## Screening crystals of space group R3 for a target band gap

In this section, 11 crystals of space group R3 were searched for one with a band gap of 2.973 eV to within 0.100 eV. The runs were made one after another with AM05 in VASP. All structures used here had first been relaxed with PBE.

Before the search, the mean atomic mass of every candidate was available. These values are listed in the table that follows.

| candidate | mean atomic mass (u) |
|---|---|
| LaAl2GaO6 | 35.86 |
| AlFeBi2O6 | 59.68 |
| Mn2CdSnO6 | 43.70 |
| LiNb2HO6 | 28.98 |
| ScGaIn2O6 | 44.03 |
| LaGaIn2O6 | 53.43 |
| MgZnGe2O6 | 33.09 |
| YGaIn2O6 | 48.43 |
| Ni4SiGe3 | 60.09 |
| AlGaIn2O6 | 42.23 |
| LiV2HO6 | 20.58 |

Previous results had indicated that, among crystals of space group R3, a higher mean atomic mass usually meant a smaller band gap, and candidates were chosen with this in view. A first calculation, for Ni4SiGe3, gave a band gap of 0.000 eV. As the value was below the target, LiNb2HO6 was calculated next, having a lower mean atomic mass, 28.98 u. It gave 3.036 eV. This crystal matched the target, and the search was complete after two runs.